Which of 14 crystals that contain indium has an effective hole mass of 0.43 mₑ, within 0.02 mₑ? The effective hole mass is calculated with PBEsol in VASP 6.6.1, one candidate at a time. For each candidate, the minimum direct gap from earlier calculations is given in the table.

```
candidate    structure  minimum direct gap (eV)
Ca3In2P4          Pnnm                     0.70
LaSc4InN6         C2/m                     1.39
GaIn4P5            I-4                     0.76
Al4GaInP6         P3m1                     1.42
Al2GaIn2As5       Imm2                     0.51
Al2In2SeS3          Pm                     1.73
Al2Ga2InP5       I-4m2                     1.23
Sc6AlInN8        P-42m                     2.16
In6AsP5          P-4m2                     0.38
Sc2GaIn2N5          Cm                     1.90
Ga2In3P5         I-4m2                     0.86
CaGaInTe4          I-4                     0.76
GaInCdSe4         P222                     0.84
Li2AlInS4          I-4                     2.89
```

For crystals that contain indium, earlier results indicate that the effective hole mass is mostly larger where the minimum direct gap is larger. The choice of candidates follows this. We start with Ga2In3P5, which gives 0.16 mₑ. The result falls short of the target. The next candidate therefore has a larger minimum direct gap: Al2Ga2InP5 (1.23 eV), which gives 0.27 mₑ. Joining the last two results by a straight line gives about 1.77 eV as the minimum direct gap for the target. Al2In2SeS3, with 1.73 eV, is nearest among those left and gives 0.51 mₑ. From a straight line through the two latest results, the target corresponds to a minimum direct gap of roughly 1.56 eV. Among the remaining crystals, Al4GaInP6 (1.42 eV) is closest. Its result is 0.37 mₑ. The search produced no match. Its rule and the results obtained narrow the required minimum direct gap to between 1.42 eV and 1.73 eV, and no candidate still untested lies in that range. Of the crystals computed, Al4GaInP6 gave the closest value, 0.37 mₑ.